In this example we wanted to know at which pressure the mean nearest-neighbour distance of SrO (rock salt) reached 2.5414 Å, within 0.0060 Å. We answered this with r2SCAN calculations in VASP 6.6.1. We could only run calculations at 0, 5, 10 and 20 GPa, so we limited the search to these settings.

Our first run was at 20 GPa. It gave 2.4573 Å. At this point the value was too low. We knew that pressure usually brings the atoms closer together, so we chose 10 GPa as the next setting, on the side that this pointed to. It gave 2.5103 Å.

From the last two points, a straight line gave about 4.1 GPa for the target. The nearest available setting was 5 GPa. It gave 2.5438 Å. That was close enough, and the search ended here.

The runs described so far are gathered in the following table, in the order in which they were done.

| pressure (GPa) | mean nearest-neighbour distance (Å) |
|---|---|
| 20 | 2.4573 |
| 10 | 2.5103 |
| 5 | 2.5438 |